We want to find the strain along [11-20] under uniaxial stress at which the band gap of MgZnSi2O6 (R3) reaches 5.514 eV, within 0.005 eV. To answer this, we run r2SCAN calculations in the unnamed code. Keep in mind that runs are possible at -3.6, -2.4, -1.2 and 0 % and at no other settings.

We start with −3.6 % and obtain 5.559 eV.

Too high at the first, end-of-range setting. That leaves settings on one side only. The next, −1.2 %, gives 5.515 eV.

This value is close enough to the target, so the search is finished.